For Ta3NbO10 (Cm), we look for the biaxial strain in the (001) plane at which the minimum direct gap equals 3.788 eV to within 0.050 eV. Each run uses evGW@r2SCAN in VASP. Structures used here come from earlier relaxations with HSE06. The setting can take the values -1.6, -0.8, 0 and +1.6 %, and runs at intermediate settings are not possible.

The search begins at -0.8 %, which gives 4.072 eV.

This is too high, and one run does not show which way to go. A second run at -1.6 % gives 4.608 eV.

Since the last step moved away from the target, we try +1.6 % on the other side. The result is 3.623 eV.

The target lies between the results at -0.8 % and +1.6 %, so we run at 0 %, which lies between them. It gives 3.820 eV.

This is within the tolerance, so the search stops here.

The table below lists all runs described above, in the order in which they were made.

```
strain (%)  minimum direct gap (eV)
-0.8                          4.072
-1.6                          4.608
1.6                           3.623
0                             3.820
```